We are given 12 films that contain arsenic and need one with an ionisation energy of 5.04 eV, to within 0.03 eV. Candidates are calculated one by one using PBE in SIESTA. Before these calculations, all structures were relaxed with a different method, LDA.

From earlier calculations we already have the band gap for every candidate:

\begin{tabular}{lrrr}
\hline
candidate & crystal structure & film & band gap (eV) \\
\hline
K2NiAs2(100) & Cmcm & 6.4 Å & 0.51 \\
Ga3AlAs4(010) & Cm & 9.9 Å & 1.41 \\
Al3BAs4(11-20) & R3m & 7.7 Å & 0.89 \\
In5SbAs2P2(100) & I-4m2 & 8.6 Å & 0.91 \\
InAs(11-20) & wurtzite & 4.3 Å & 1.85 \\
Ga3As2N(11-20) & P3m1 & 3.7 Å & 2.19 \\
AlGa4As3P2(11-20) & R3m & 3.9 Å & 1.78 \\
Al4InSbAs4(010) & Imm2 & 8.2 Å & 0.85 \\
B3SbAs2(100) & Imm2 & 6.9 Å & 0.49 \\
AlInSbAs(11-20) & P3m1 & 6.4 Å & 0.45 \\
AlIn4As2P3(11-20) & R3m & 8.2 Å & 1.29 \\
Ga2AsP(11-20) & R3m & 9.7 Å & 0.83 \\
\hline
\end{tabular}

For films that contain arsenic, a larger band gap mostly goes with a higher ionisation energy, as earlier results show. We use this to choose.

For K2NiAs2(100), the first candidate, the result is 1.24 eV. To bring the value up, the next candidate has a larger band gap: Ga3As2N(11-20) (2.19 eV). It returns 5.38 eV. By a straight line through the two latest results, the target lies near a band gap of 2.05 eV. Trying InAs(11-20) (1.85 eV) gives 5.21 eV. Next, a linear estimate gives a band gap of about 1.51 eV, and Ga3AlAs4(010), with 1.41 eV, is the closest candidate left. It gives 5.12 eV. From a linear estimate, the target corresponds to a band gap near 1.02 eV. The closest remaining crystal is In5SbAs2P2(100), at 0.91 eV, and its result is 4.59 eV. The last two results, joined by a straight line, point to a band gap of about 1.33 eV. Nearest among those left is AlIn4As2P3(11-20) (1.29 eV), which yields 5.06 eV. Here we have found the crystal in question, and no further run is needed.